The goal is to find, among 12 crystals of space group Pm-3m, one with a density of 4.12 g/cm³ to within 0.40 g/cm³. We compute the density candidate by candidate, using PBE in VASP 6.6.1. Here is the mean atomic mass of each candidate, which is already known:

```
candidate  mean atomic mass (u)
K4Ag                         53
RuBr4                        84
MgFe3O                       42
Si2B3                        18
Al6SiSe3                     43
SrSc3Zn                      58
Mg3SeO                       34
Mn3P2                        45
Si2C3                        18
Cu2Au3                      144
Zr3CN3                       47
TiW3C4                       81
```

So for crystals of space group Pm-3m, earlier results say the mean atomic mass and the density mostly rise together. A higher mean atomic mass tends to mean a higher density, and we pick on that basis.

The search opens with Zr3CN3, with a density of 5.77 g/cm³.

The value is too high. A crystal with a lower mean atomic mass is taken next, Mg3SeO (34 u), and gives 3.21 g/cm³.

A straight line through the last two results puts the target at a mean atomic mass of about 39 u. Of the candidates left, MgFe3O is nearest, at 42 u, and gives 3.85 g/cm³.

Here we have it: this crystal is the one we wanted.